This search looked for a crystal among 14 crystals of space group P-62m whose volume per atom was 39.79 Å³ to within 1.00 Å³. Each candidate was calculated separately with PBE in VASP 6.6.1. Each candidate is listed below with its mean atomic mass, which was known before the search.

| candidate | mean atomic mass (u) |
|---|---|
| TiW2N3 | 76 |
| Nd3Si2I | 103 |
| Mg2Ti3O3 | 30 |
| Ga2BAs3 | 63 |
| Al3S4I | 42 |
| TiPd2Ge4 | 79 |
| HfF5 | 46 |
| Si5Ge2 | 41 |
| BiTe5 | 141 |
| Si3C2 | 22 |
| Pb3Cl2 | 138 |
| Al5Cu | 33 |
| ZrO | 54 |
| Mg | 24 |

The choice was guided by earlier results for crystals of space group P-62m: in most of them, a higher mean atomic mass came with a larger volume per atom.

The search began with Al3S4I, whose volume per atom came out as 30.30 Å³.

Being too low, the value called for a crystal with a higher mean atomic mass. Ga2BAs3, at 63 u, was chosen and gave 31.31 Å³.

To bring the value up toward the target, TiPd2Ge4 was taken next for its higher mean atomic mass of 79 u. The result was 32.12 Å³.

The result was below the target, so the next candidate had a higher mean atomic mass. This was Nd3Si2I (103 u), which gave 39.66 Å³.

The tolerance was met with this crystal, and the search ended.